Among 12 crystals of space group P-4m2, the one with a Debye temperature of 482.89 K, within 10.00 K, is sought. The Debye temperature is calculated with PBEsol in VASP 6.6.1 for one candidate at a time. Known values of the mean atomic mass for the candidates are collected in the table below.

| candidate | mean atomic mass (u) |
|---|---|
| MgHgS2 | 72.25 |
| Ga3InP4 | 55.99 |
| Si7C | 26.08 |
| ZnCd2HgTe4 | 125.15 |
| AlInSbP | 73.63 |
| ZrTiNi2Ge2 | 66.96 |
| Ga3InAs4 | 77.96 |
| In3CuP2Te2 | 90.64 |
| Ga3InN4 | 47.50 |
| TaNbRu2Sb2 | 119.92 |
| Ga2PN | 46.11 |
| Al2Ga3InP6 | 46.98 |

For crystals of space group P-4m2, it is known from earlier results that a higher mean atomic mass is mostly accompanied by a lower Debye temperature. This trend is used to select the next candidate.

1. The search starts with Al2Ga3InP6, which gives 422.54 K.
2. A lower mean atomic mass is sought in the next candidate because the last result lies below the target. This leads to Si7C, with 26.08 u, which gives 655.13 K.
3. Drawing a straight line through the last two points, the target should sit near a mean atomic mass of 41.56 u. Ga2PN is nearest among those left, with 46.11 u, and comes out at 485.33 K.

This is within the tolerance around the target of 482.89 K, so this crystal is the one sought. The search is ended after three runs.